In this protocol the biaxial strain in the (100) plane is varied until the density of Mn2CoCuSb2 (P-4m2), calculated with MACE-MPA-0 in MACE 0.3.16, matches 7.561 g/cm³ within 0.020 g/cm³. Only the settings -1.5, 0, +1.5 and +3 % are admissible in the runs, which means that the search proceeds over these values alone.

The search opens with a run at 0 %, which gives 7.428 g/cm³. As the current result is too low and stretching a crystal usually lowers its density, the search continues on the side this indicates, with −1.5 %. That run gives 7.575 g/cm³. Since this falls inside the tolerance, the search ends, after two runs in total.